### Finding a crystal with the wanted band gap among crystals that contain mercury

Out of 10 crystals that contain mercury, I wanted one whose band gap came to 1.903 eV within 0.060 eV. I ran PBE0@PBE calculations in GPAW, one candidate after another. Before these runs, the structures had already been relaxed with PBEsol. I already had the mean atomic mass for all candidates:

```
candidate,mean atomic mass (u)
ZnCd2HgS4 (P-4m2),77.38
CdHg2S3 (C2),101.63
K2HgO2 (I4/mmm),62.16
Cd2HgSeS2 (I-4m2),94.75
MgCdHgS3 (P3m1),72.25
Ba2HgO3 (C2/c),87.21
ZnCdHgS3 (P3m1),79.09
Mg2ZnHgS4 (Cm),55.35
CdHgS2 (Pmn2_1),94.28
Zn3HgSeS3 (P3m1),71.49
```

I relied on a trend seen in earlier results for crystals that contain mercury: a higher mean atomic mass mostly came with a smaller band gap.

The first candidate was Cd2HgSeS2, and its band gap came out as 1.832 eV. That was too low, so I took a crystal with a lower mean atomic mass next: CdHgS2, with a mean atomic mass of 94.28 u. It gave 1.911 eV. Since that was close enough to 1.903 eV, this crystal was the one sought.